The biaxial strain in the (0001) plane at which CaZn2P2 (P-3m1) attains a given density

For CaZn2P2 (P-3m1), the aim is a density of 4.23 g/cm³, within 0.01 g/cm³, by adjusting the biaxial strain in the (0001) plane. Each run is calculated with LDA in CP2K. Calculations are available only at -2, -1, 0, +1 and +2 %.

A first calculation at 0 % gives 4.29 g/cm³.

Since stretching a crystal usually lowers its density and the present value is too high, +1 % is the natural next setting. It yields 4.23 g/cm³. This falls within the tolerance, which concludes the search.